Searching among crystals that contain indium for a crystal with a chosen minimum direct gap

The aim is to find which of 12 crystals that contain indium has a minimum direct gap of 0.983 eV, within 0.100 eV, calculating one candidate at a time with LAK in VASP 6.6.1. Relaxation of the structures had been done with PBEsol before this step. The mean atomic mass is already known for each candidate and is listed below.

```
candidate            mean atomic mass (u)
AlGaInSb3 (P3m1)                     96.1
GaInAs2 (R3m)                        83.6
GaInCu2Se4 (I-4)                     78.4
InCuO2 (R-3m)                        52.6
Y3ScIn4B4N12 (P3m1)                  40.9
ScAl2InN4 (P-42m)                    33.7
Ga5InSb5P (Pmm2)                     91.9
Al4GaInN6 (P3m1)                     31.4
In6SbAsP4 (Pm)                       84.1
Sc3InN4 (C2/m)                       38.2
InGaZnO4 (R3m)                       44.8
ScInO3 (R3c)                         41.6
```

For crystals that contain indium, earlier results indicate that minimum direct gap mostly falls where mean atomic mass is higher. The search uses this to pick candidates.

The search begins with ScInO3, which gives 3.740 eV. Too high. Next is Ga5InSb5P, whose mean atomic mass of 91.9 u is higher, with a result of 0.565 eV. Next, In6SbAsP4 is chosen, since its mean atomic mass of 84.1 u lies nearest to the 85.3 u given by a straight line through the last two results. It gives 0.575 eV. Since the result is too low, GaInCu2Se4 is chosen next for its lower mean atomic mass of 78.4 u, and it gives 0.660 eV. From the last two results, a straight line points to a mean atomic mass of about 56.7 u. Closest to that is InCuO2, with 52.6 u, which gives 1.447 eV. Closest so far is GaInCu2Se4, at 0.660 eV. Based on the results and the search rule, the wanted mean atomic mass lies between 52.6 u and 78.4 u, but none of the candidates still untried falls there. The search is therefore closed without a match.